We want the share of Ca replaced by Cd at which the lattice parameter a of CaF2 (fluorite) comes to 5.482 Å, give or take 0.001 Å, and we are finding it with PBE in the unnamed code. The available settings are 0, 25, 50, 75 and 100 %, and nothing in between can be run.

We started at 50 % and got 5.499 Å. Too high so far. To see which way the value moves, we ran a second point at 0 % and got 5.511 Å.

The value moved away from the target, so the next run is on the other side, at 75 %, giving 5.490 Å. Right direction, not far enough yet. Going on to 100 %, we get 5.482 Å. This meets the target of 5.482 Å within the tolerance, and the search is finished.

Below is the complete list of runs, kept in the order they were made.

| share replaced (%) | a (Å) |
|---|---|
| 50 | 5.499 |
| 0 | 5.511 |
| 75 | 5.490 |
| 100 | 5.482 |